# The minimum direct gap of SnSeS (P2/m) as a function of number of layers: search for the target value

At which number of layers does the minimum direct gap of SnSeS (P2/m) come to 0.900 eV, within 0.004 eV? This is answered by PBEsol+D3 calculations carried out in GPAW 26.7.0. The crystal structures were relaxed with PBE+D3(BJ) before these calculations. Only 1, 2, 3 and 5 layers are supported as settings for new runs.

Starting at 1 layer, the result is 0.982 eV. The opening run at the outermost setting gave too high a value. The search was accordingly continued on the only side left, with 2 layers, for which 0.969 eV was obtained. Since the target has not yet been reached in this direction, 3 layers is taken next, with the result 0.957 eV. Not far enough yet. The next run is made further on, at 5 layers, and gives 0.901 eV. Since the target is reached within the tolerance, the search is complete.